I wanted to find the biaxial strain in the (10-10) plane at which MoP (WC type) has a density of 7.268 g/cm³ (tolerance 0.020 g/cm³), so I ran VASP with r2SCAN at several settings. The settings available to me are -2, -1, 0, +1 and +2 %, and nothing in between.

I started at 0 % and got 7.304 g/cm³.

The value so far was too high. Since stretching a crystal usually lowers its density, I knew which side to go to, and the next run at +1 % gave 7.214 g/cm³.

I could not find a setting within the tolerance. The target, 7.268 g/cm³, lies between what I got for 0 % and for +1 %, which are next to each other in the list. 0 % is closer, with 7.304 g/cm³, and linear interpolation suggests the target would be reached near +0.4 %.